Question: at which pressure does the lattice parameter a of Hf (hcp) reach 3.0889 Å, within 0.0030 Å? Answered by calculations with LDA in GPAW 26.7.0. Available settings for the runs: 0, 1.5, 3, 4.5 and 6 GPa. No other values can be run.

Initial setting 0 GPa. Result: 3.1207 Å.

With the value too high, 3 GPa is taken next, since pressure usually shortens the lattice parameters. Obtained: 3.0942 Å.

Not yet far enough. Continuing in the same direction to 6 GPa gives 3.0696 Å.

The results at 3 GPa and 6 GPa enclose the target. At 4.5 GPa, in between, the value is 3.0816 Å.

Search ended without a match. The results for 3 GPa and 4.5 GPa, which are neighbouring settings, lie on either side of 3.0889 Å, both outside tolerance. 3 GPa is closest at 3.0942 Å. Interpolated setting for the target: about 3.6 GPa.